Out of 14 films with (010) faces, the search looks for one with an ionisation energy of 5.256 eV ± 0.080 eV. Each candidate is calculated in turn with HSE06@PBE in GPAW 26.7.0. Prior to these calculations, all structures had been relaxed using PBE.

The band gap of each candidate is known from earlier calculations and is listed below.

```
candidate	crystal structure	film	band gap (eV)
HfO2(010)	P2_1/c	5.2 Å	3.46
AlBN2(010)	Cm	6.7 Å	3.17
AlB2N3(010)	Cm	7.9 Å	3.61
Ga2In3As2P3(010)	Cm	8.3 Å	1.78
RbAlO2(010)	Pna2_1	8.0 Å	4.34
AlIn3P4(010)	Cm	8.3 Å	2.11
Zr2SnO6(010)	–	8 Å, Sn at the surface	3.26
AlGa3InAs5(010)	Cm	6.2 Å	0.96
LiSbSe2(010)	Cm	8.6 Å	0.82
Zn4Te2SeS(010)	Cm	10.4 Å	2.59
Si3Ge(010)	Imm2	12.9 Å, H-capped	1.19
MgZnO2(010)	Pmc2_1	11.4 Å	3.75
Al2GaAs3(010)	–	12 Å, As at the surface	1.70
GaInN2(010)	Pmc2_1	17.7 Å	1.28
```

In earlier results for films with (010) faces, the ionisation energy was mostly higher when the band gap was larger. This tendency is used to select among the candidates.

The first calculation, for GaInN2(010), yields 5.875 eV. To bring the result down, a crystal with a smaller band gap is chosen, namely LiSbSe2(010) at 0.82 eV, and it yields 5.225 eV. The search therefore ends with this crystal, having required two runs in total.